Among 10 crystals of space group I-42d, we seek one whose band gap is 0.37 eV, within 0.07 eV. Calculations with SCAN in VASP 6.6.1 check the candidates one at a time. The crystal structures were relaxed beforehand with a different method, r2SCAN. For each candidate, the table shows its known mean atomic mass.

| candidate | mean atomic mass (u) |
|---|---|
| InCuSe2 | 84 |
| MgGeP2 | 40 |
| ZnGeP2 | 50 |
| CuInS2 | 61 |
| InAuS2 | 94 |
| ZnGeAs2 | 72 |
| TlCuSe2 | 106 |
| CdGeAs2 | 84 |
| NaInS2 | 50 |
| CdSnAs2 | 95 |

A rule of thumb guides the next pick. In earlier results for crystals of space group I-42d, those with a higher mean atomic mass mostly have a smaller band gap.

The first candidate is NaInS2. Its band gap comes out at 2.47 eV. The result is above the target. We turn to a crystal with a higher mean atomic mass: TlCuSe2, at 106 u. Its result is 0.00 eV. A linear estimate puts the ideal mean atomic mass at about 98 u. Among those left, CdSnAs2 is nearest with 95 u. It gives 0.00 eV. That is too low. So the next crystal should have a lower mean atomic mass. We pick InCuSe2, with 84 u. It gives 0.00 eV. The result is below the target. We turn to a crystal with a lower mean atomic mass: ZnGeAs2, at 72 u. Its result is 0.42 eV. This crystal is the one that was sought, and the search stops.